Goal: a mean nearest-neighbour distance of 2.057 Å for PbTiO3 (P4mm), within 0.001 Å, by adjusting the biaxial strain in the (001) plane. Calculations: optB88-vdW, SIESTA. I have 0, +0.8, +1.6 and +2.4 % to choose from when setting up runs, and nothing in between.

First run: 0 %, result 2.035 Å.

The result so far is too low. Since stretching a crystal usually moves its atoms apart, I moved to +1.6 %, which gives 2.057 Å. That is close enough to 2.057 Å, so I ended the search here.